### Target volume per atom for Y2GaIn2As (Amm2): scan of pressure

Sought: the pressure at which Y2GaIn2As (Amm2) has a volume per atom of 23.27 Å³, within 0.03 Å³. Calculations with PBE in GPAW. Runs are possible only at 0, 0.5, 1 and 1.5 GPa.

At 0 GPa: 23.46 Å³.

Current value: too high. Because pressure lowers the volume per atom, the search moves to 1 GPa and obtains 23.10 Å³.

By a straight line through the last two runs, the target lies at about 0.53 GPa. Run at 0.5 GPa, the nearest available: 23.28 Å³.

That matches 23.27 Å³ within tolerance, and the search stops here, after three runs.

The runs described above, in order:

| pressure (GPa) | volume per atom (Å³) |
|---|---|
| 0 | 23.46 |
| 1 | 23.10 |
| 0.5 | 23.28 |